**Share of Al replaced by B as a control on the lattice parameter b of Al5InN6 (Cm)**

Our target is a lattice parameter b of 2.8596 Å for Al5InN6 (Cm), within 0.0300 Å. We vary the share of Al replaced by B and calculate each setting with PBEsol in VASP. We treat the settings as a discrete list: 0, 20, 60, 80 and 100 %. A run at any value outside this list is not possible.

A first calculation at 80 % gives 2.7614 Å. We fall short of the target, but one point does not tell us which way to move. A second run at 20 % gives 3.0913 Å. If we draw a straight line through the last two results, it hits the target near 62 %. At 60 %, the nearest setting, we obtain 2.8714 Å. This is within the tolerance, so the search stops here.